At which strain along [010] under uniaxial stress does Li4CrMoO8 (Amm2) have a volume per atom of 11.00 Å³, within 0.01 Å³? This is determined with PBEsol calculations in VASP. Runs are possible only at -2.4, -1.6, -0.8 and 0 %.

A first calculation at 0 % yields 11.16 Å³.
The current value is too high, and stretching a crystal usually gives it more volume. The search therefore moves to -1.6 %. The result there is 11.05 Å³.
A straight line through the last two runs reaches the target near -2.33 %. The nearest available setting, -2.4 %, gives 11.01 Å³.
With this result inside the tolerance, the search ends. It took three runs.